For Pr2CuO4 (I4/mmm), we look for the biaxial strain in the (001) plane giving a volume per atom of 14.54 Å³, accepting results within 0.02 Å³. The calculations use PET-OMat-S in UPET. Only the settings 0, +0.8, +1.6 and +2.4 % are available for runs in this workflow.

The first run, at 0 %, gives 14.22 Å³. Because stretching a crystal usually gives it more volume and the current value is too low, the workflow selects +0.8 % as the next setting. It returns 14.38 Å³. The last two runs, joined by a straight line, point to about +1.60 %. Running at the nearest available setting, +1.6 %, gives 14.54 Å³. This lies within the tolerance, so the search ends.

The table below lists every run described above, in the order in which it was carried out.

```
strain (%)  volume per atom (Å³)
0                          14.22
0.8                        14.38
1.6                        14.54
```